## Selecting from arsenic-doped crystals by maximum gap near the Fermi level

The task is to find, among 13 arsenic-doped crystals, one whose maximum gap near the Fermi level is 1.130 eV to within 0.100 eV. Each candidate is calculated in turn with r2SCAN in VASP.

Before starting, it helps to look at what is already known. The change in volume per atom of each candidate has been calculated before and is given below.

<table>
<tr><th>candidate</th><th>crystal structure</th><th>defect</th><th>change in volume (%)</th></tr>
<tr><td>Si3Ge5</td><td>Pmm2</td><td>As-doped, cell of 32 atoms</td><td>0.2</td></tr>
<tr><td>TaPO5</td><td>C2/c</td><td>As-doped, cell of 28 atoms</td><td>1.8</td></tr>
<tr><td>Zn3Se2S</td><td>P3m1</td><td>As-doped, cell of 24 atoms</td><td>1.1</td></tr>
<tr><td>CdGeP2</td><td>I-42d</td><td>As-doped, cell of 32 atoms</td><td>0.7</td></tr>
<tr><td>AlN</td><td>rock salt</td><td>As-doped, cell of 54 atoms</td><td>4.3</td></tr>
<tr><td>Si3Ge2</td><td>C2/m</td><td>As-doped, cell of 30 atoms</td><td>-0.2</td></tr>
<tr><td>KPTeH2O3</td><td>Cm</td><td>As-doped, cell of 32 atoms</td><td>1.3</td></tr>
<tr><td>InP</td><td>zinc blende</td><td>As-doped, cell of 32 atoms</td><td>0.1</td></tr>
<tr><td>Cd3Se2S</td><td>R3</td><td>As-doped, cell of 24 atoms</td><td>0.9</td></tr>
<tr><td>Ga2GeS</td><td>I-42d</td><td>As-doped, cell of 32 atoms</td><td>0.9</td></tr>
<tr><td>Ge2TeSe</td><td>R3m</td><td>As-doped, cell of 28 atoms</td><td>-1.6</td></tr>
<tr><td>Mg2Si</td><td>antifluorite</td><td>As-doped, cell of 24 atoms</td><td>-0.1</td></tr>
<tr><td>Si2GeC</td><td>I-42d</td><td>As-doped, cell of 32 atoms</td><td>-0.4</td></tr>
</table>

The search is guided by a trend seen in earlier results for arsenic-doped crystals, where a larger change in volume per atom mostly goes with a larger maximum gap near the Fermi level.

We begin with As-doped InP, which gives 0.725 eV. That is too low, so we turn to a crystal with a larger change in volume per atom: As-doped CdGeP2, with 0.7 %. It gives 1.159 eV. This result agrees with 1.130 eV within the tolerance, and the search ends with this crystal after two runs.